The task is to pick from 13 crystals that contain barium one whose shear modulus is 106.3 GPa, to within 3.0 GPa. I run PBEsol calculations in the unnamed plane-wave code for one candidate after another. Here is the formation energy of each candidate as known from earlier calculations.

```
candidate               formation energy (eV/atom)
Ba2Ti2S5O (I4/mmm)                          -1.941
Ba2Fe2H2Se2O (I4/mmm)                       -0.881
Ba3ZrSn2O9 (P-3m1)                          -2.685
Ba2SrPt3Sb3 (R32)                           -0.919
Ba2TiRuO6 (Fm-3m)                           -2.569
Ba2ZnAsN (P2_1/m)                           -0.799
BaIn2AuGe (I4mm)                            -0.548
Ba4PbO5 (I4/m)                              -2.295
BaSrHfSnO6 (P4/nmm)                         -2.853
K5Ba2Sb3 (I4/mmm)                           -0.596
Ba3AlO5 (I4/mcm)                            -2.663
Ba2CaNb4PbO12 (I4/mmm)                      -2.698
Ba2TaAlO6 (Fm-3m)                           -3.122
```

I choose using a trend from earlier results for crystals that contain barium: where the formation energy is higher, the shear modulus is mostly lower.

1. I start with BaIn2AuGe, whose shear modulus comes out as 25.1 GPa.
2. The value is too low, so the next candidate is BaSrHfSnO6, with a lower formation energy of -2.853 eV/atom. It yields 99.8 GPa.
3. The straight line through the last two results crosses the target at a formation energy of about -3.054 eV/atom. I therefore calculate Ba2TaAlO6 (-3.122 eV/atom), which gives 104.6 GPa.

That matches the target of 106.3 GPa within the tolerance, so I stop here.